### Finding a crystal with the right band gap among crystals that contain yttrium

The task is to pick, from 11 crystals that contain yttrium, the one whose band gap is 0.83 eV within 0.10 eV. We work through the candidates one by one, using WC in FLEUR. The geometry of each crystal comes from an earlier relaxation with r2SCAN, a separate method. We already have the mean atomic mass for all the candidates, as listed here.

```json
[
  {"candidate": "Y2Al3N5", "structure": "Immm", "mean atomic mass (u)": 32.9},
  {"candidate": "Y2In3N5", "structure": "Immm", "mean atomic mass (u)": 59.2},
  {"candidate": "Y2Ga3N5", "structure": "Immm", "mean atomic mass (u)": 45.7},
  {"candidate": "YAgO2", "structure": "P6_3/mmc", "mean atomic mass (u)": 57.2},
  {"candidate": "YScAl2O6", "structure": "P-3m1", "mean atomic mass (u)": 28.4},
  {"candidate": "YPt3", "structure": "Cu3Au type", "mean atomic mass (u)": 168.5},
  {"candidate": "YPdSn", "structure": "half-Heusler", "mean atomic mass (u)": 104.7},
  {"candidate": "YGaN2", "structure": "R-3m", "mean atomic mass (u)": 46.7},
  {"candidate": "YSe", "structure": "rock salt", "mean atomic mass (u)": 83.9},
  {"candidate": "Y3In2N5", "structure": "Immm", "mean atomic mass (u)": 56.6},
  {"candidate": "Y2Sc3N5", "structure": "Immm", "mean atomic mass (u)": 38.3}
]
```

When we look at earlier results for crystals that contain yttrium, a higher mean atomic mass tends to go with a smaller band gap. That gives us a sensible way to choose.

To begin, we take YGaN2, which gives 1.43 eV.

To bring the value down toward the target, we try Y2In3N5, with a higher mean atomic mass of 59.2 u. The result is 0.22 eV.

A linear estimate from the last two results suggests a mean atomic mass of about 52.9 u. Among the crystals still left, Y3In2N5 is nearest, at 56.6 u. Its result is 0.81 eV.

We are now close enough to the target of 0.83 eV, and this crystal is the one we wanted.